**Matching a target ionisation energy within films with (11-20) faces**

Calculations with PBE0@PBE in GPAW are used, one candidate at a time, to find which of 12 films with (11-20) faces reaches an ionisation energy of 7.253 eV, allowing 0.080 eV. Atomic positions and cells were taken from a prior relaxation with PBEsol. Earlier calculations give the band gap of each candidate, as listed in the table below.

| candidate | crystal structure | film | band gap (eV) |
|---|---|---|---|
| Al2AsP(11-20) | R3m | 5.9 Å | 1.602 |
| MgZnSe2(11-20) | P3m1 | 4.1 Å | 4.607 |
| Al2GaAs3(11-20) | P3m1 | 8.0 Å | 2.366 |
| LiInO2(11-20) | R-3m | 9.5 Å | 3.858 |
| GaAl3N4(11-20) | P3m1 | 4.7 Å | 3.774 |
| LiGaS2(11-20) | – | 8 Å, S at the surface | 3.962 |
| AlAs(11-20) | wurtzite | 10.0 Å | 2.852 |
| Si3Ge(11-20) | R3m | 7.8 Å, H-capped | 2.474 |
| CdS(11-20) | wurtzite | 6.2 Å | 3.704 |
| AlBAs2(11-20) | R3m | 5.5 Å | 1.598 |
| LiAlO2(11-20) | R-3m | 4.2 Å | 4.900 |
| Si(11-20) | P6_3/mmc | 11.5 Å, H-capped | 2.400 |

Among films with (11-20) faces, a larger band gap has generally gone together with a higher ionisation energy in earlier results, which helps to decide which candidate to try. The crystal GaAl3N4(11-20) comes first, and its ionisation energy turns out to be 6.657 eV. As the result is too low, the search moves to a larger band gap and takes MgZnSe2(11-20) (4.607 eV), which comes out at 7.322 eV. This meets the target of 7.253 eV within the tolerance, so this crystal is the match, after two runs.